This search aims to find which of 15 crystals that contain gallium reaches a band gap of 2.51 eV, to within 0.10 eV. The calculations use LDA in CP2K 2026.2, one crystal after another. Before these calculations, the crystal structures had been relaxed with a different method, r2SCAN. What is known beforehand is the mean atomic mass of each crystal, listed in the table below.

```
candidate          mean atomic mass (u)
Ga5InP6 (P3m1)                    54.11
Al2GaInN4 (P-6m2)                 36.82
Al3GaInP5 (R3m)                   42.04
GaIn2Sb3 (Cc)                    110.77
Sc5GaN6 (P-6m2)                   31.55
Ga2In3As5 (Imm2)                  85.85
Ga4SbAs3 (Pmm2)                   78.18
Ga3As2N5 (I-4m2)                  42.90
Ga5B2N7 (R3m)                     33.45
Ga3Te2S (P-3m1)                   82.74
Y6ScGaN8 (P2/m)                   47.51
Ga7Te10 (R32)                    103.77
YScGa4N6 (Cm)                     41.40
ScAl2GaO6 (Imm2)                  26.46
GaIn5N6 (P-4m2)                   60.66
```

The choice is guided by a trend seen in earlier results for crystals that contain gallium: those with a higher mean atomic mass mostly have a smaller band gap.

First in line is GaIn2Sb3, with a calculated band gap of 0.00 eV. Being too low, the result points towards a lower mean atomic mass, so Al3GaInP5 is tried next. Its mean atomic mass is 42.04 u, and it yields 1.07 eV. The result falls short, which calls for a crystal with a lower mean atomic mass. The choice falls on ScAl2GaO6, at 26.46 u, and the calculation gives 2.56 eV. ScAl2GaO6 delivers 2.56 eV, within range of 2.51 eV, which brings the search to an end.